**Bulk modulus of crystals of the Cu3Au type: selection of a candidate**

The bulk modulus of 13 crystals of the Cu3Au type is calculated one candidate after another with PET-OMAD-S in UPET, until one is within 9.00 GPa of 65.44 GPa.

The table below lists the mean nearest-neighbour distance of each candidate, taken from earlier calculations.

| candidate | mean nearest-neighbour distance (Å) |
|---|---|
| AuPd3 | 2.7757 |
| LuIn3 | 3.2025 |
| VRh3 | 2.6537 |
| YPb3 | 3.4002 |
| Cu3Ir | 2.5749 |
| CuPt3 | 2.7151 |
| Mg3Sb | 3.1651 |
| ScPd3 | 2.7905 |
| PdRh3 | 2.6880 |
| LaBi3 | 3.5088 |
| LiGa3 | 2.8203 |
| LiIn3 | 3.1629 |
| PtIr3 | 2.7214 |

Earlier results for crystals of the Cu3Au type show that those with a larger mean nearest-neighbour distance mostly have a lower bulk modulus. This was used to guide the choice.

1. The first candidate is PdRh3, with a bulk modulus of 267.46 GPa.
2. Too high a value calls for a larger mean nearest-neighbour distance. The next candidate, LuIn3 with 3.2025 Å, gives 62.78 GPa.

This is the crystal being searched for, and the search ends after two runs.